Among 12 crystals that contain silicon, I looked for one with a refractive index of 2.106 within 0.040, calculating the refractive index with r2SCAN in the unnamed code for one candidate at a time. Table 1 lists the minimum direct gap of each candidate, taken from earlier calculations.

```
candidate	minimum direct gap (eV)
Si3Ge2SnN8 (Cc)	3.350
Li2SiF6 (P321)	9.581
SiSe2 (P3_221)	2.190
HfSiO4 (F-43m)	5.351
Cd2SiSnP4 (I-4)	1.577
Si2GeSn3N8 (Cm)	1.604
SiC (zinc blende)	5.048
Si2N2O (Cmc2_1)	5.611
SiS2 (P3_221)	3.021
SiS2 (I-42d)	3.699
SiGeO4 (I4_1md)	4.017
SiO2 (P3_221)	6.886
```

The choice of candidates was guided by earlier results for crystals that contain silicon, in which a larger minimum direct gap was mostly accompanied by a lower refractive index.

I began with SiO2 and found a refractive index of 1.544. That is too low. Moving to a smaller minimum direct gap, I calculated SiGeO4, whose minimum direct gap is 4.017 eV, and found 1.897. Drawing a straight line through the two most recent points, I expect the target at a minimum direct gap of roughly 2.318 eV. I therefore calculated SiSe2, whose minimum direct gap of 2.190 eV is the closest left, and obtained 2.588. A straight line through the last two results puts the target at a minimum direct gap of about 3.464 eV. Of the remaining candidates, Si3Ge2SnN8 comes closest, at 3.350 eV, and it gave 2.124. This matches the target of 2.106 within the tolerance, so the search ended here after four runs.